So, for GaN (rock salt): which share of Ga replaced by Co brings its lattice parameter a to 4.204 Å, to within 0.003 Å? We'll work it out with r2SCAN, using VASP 6.6.1. The runs are limited to 0, 6.25, 12.5 and 25 %, with nothing in between.

At 12.5 %, the result is 4.195 Å.

That's too low, and from one run we can't tell which way to go, so we try 6.25 %. It gives 4.210 Å.

No available setting hits the target. The results for 6.25 % and 12.5 %, which are next to each other, lie on either side of 4.204 Å, but both fall outside the tolerance. The closest is 6.25 %, with 4.210 Å. Linear interpolation between them gives about 8.8 %.